Choosing the pressure at which Ag (R-3m) attains a required volume per atom

We want the pressure at which Ag (R-3m) has a volume per atom of 16.747 Å³, within 0.050 Å³. To find it, runs are made with r2SCAN in VASP 6.6.1. Runs are possible at 0, 2, 4 and 8 GPa and at no other settings.

The search starts at 0 GPa. The result there is 17.350 Å³. So far the result is too high. Given that pressure lowers the volume per atom, the setting on the side indicated is 4 GPa, and it yields 16.753 Å³. That is close enough to the target to count, and the search ends here.